## Screening of crystals that contain boron for formation energy

This memo describes a search among 14 crystals that contain boron for one with a formation energy of 0.4265 eV/atom, within 0.0600 eV/atom. Candidates are calculated one by one with PBEsol in VASP. Values of the volume per atom from earlier calculations are available for all candidates and are tabulated below.

| candidate | volume per atom (Å³) |
|---|---|
| CaSnB2O6 (R-3) | 11.03 |
| In2B3N5 (Imm2) | 8.90 |
| GaB4P5 (Cm) | 12.98 |
| ScFeBC (P4mm) | 10.59 |
| Y6ScBN8 (P2/m) | 13.02 |
| AlIn2BSbAs3 (Cm) | 24.28 |
| Ga3BSbP3 (P3m1) | 19.63 |
| KB3C5 (Amm2) | 14.09 |
| AuSiB (P6_3/mmc) | 13.68 |
| BaBC7 (Amm2) | 13.02 |
| Ce2Pt3Ru3B4 (P6/mmm) | 13.44 |
| Ti2AlB6 (R-3m) | 8.38 |
| AlGa2BAs4 (R3m) | 20.46 |
| Al2B4Sb2As3P (Cm) | 17.76 |

Earlier results for crystals that contain boron show that those with a larger volume per atom mostly have a higher formation energy. This guides the choice of the next candidate.

The initial candidate is ScFeBC, which gives -0.2433 eV/atom. To raise the result, the next crystal has a larger volume per atom: AuSiB, at 13.68 Å³. Its calculation gives 0.4611 eV/atom. This is the crystal in question, and no further candidates are examined.